## Finding the share of Co replaced by Ir that gives YCo5 (P6/mmm) a target lattice parameter c

We look for the share of Co replaced by Ir that brings the lattice parameter c of YCo5 (P6/mmm) to 4.2123 Å, allowing a deviation of 0.0200 Å. Each run uses PBEsol in GPAW 26.7.0. Calculations can only be carried out at the following settings: 0, 40, 60, 80 and 100 %.

A first run is made at 100 %, and it gives 4.3007 Å. Next comes 60 %, which gives 4.1387 Å. It is chosen because the first run, made at the extreme setting, gave a value that was too high, so only settings on the opposite side are left to try. From a straight line through the two latest points, the target should be near 78 %. At 80 %, the nearest possible setting, we get 4.2085 Å. Since this value lies within the tolerance, no further run is needed.